The question is at which share of K replaced by Li the volume per atom of KI (rock salt) comes to 42.64 Å³, within 0.90 Å³. It was answered by calculations with PBEsol using VASP 6.6.1. Calculations can be performed only at the following settings: 0, 25, 50, 75 and 100 %.

Initially, a value of 31.31 Å³ was obtained at 75 %.

As the value was too low and the direction of change was not yet known, a second run was made at 25 %. It gave 39.69 Å³.

By a linear estimate, the target is reached at about 7 %. The run at the nearest setting, 0 %, yielded 43.13 Å³.

The value agrees with the target of 42.64 Å³ within the tolerance, and the search was therefore stopped after three runs.

A complete list of the runs, arranged in order of execution, is given in the following table.

| share replaced (%) | volume per atom (Å³) |
|---|---|
| 75 | 31.31 |
| 25 | 39.69 |
| 0 | 43.13 |